To determine at which strain along [010] under uniaxial stress the volume per atom of KPTeH2O3 (Cm) comes to 16.35 Å³ (within 0.01 Å³), we performed a series of SCAN calculations with VASP. Runs can be carried out only at -1.2, 0, +1.2 and +2.4 %, with no intermediate settings.

We began at 0 %, which yields 16.29 Å³. So far the value is too low. It is known that stretching a crystal usually gives it more volume, and the search therefore continues with +2.4 %, for which we obtain 16.44 Å³. The linear estimate based on the last two runs is about +1.0 %, and the closest setting that can be used, +1.2 %, gives 16.35 Å³. The result lies close enough to 16.35 Å³ to fall within the tolerance, and no further runs are needed.